The aim is the share of B replaced by Al at which BN (P-6m2) has a lattice parameter a of 3.15 Å (tolerance 0.03 Å). Runs were done with rVV10 in the unnamed plane-wave code. The setting can only take the values 0, 25, 50, 75 and 100 %.

First run, at 50 %: 2.88 Å. That is too low, and one run does not show which direction helps, so I ran 25 % as well: 2.71 Å.

Fitting a line through the last two results puts the target near 90 %. I ran the nearest setting, 100 %: 3.15 Å. That is within the tolerance of the target, so the search stops here after three runs.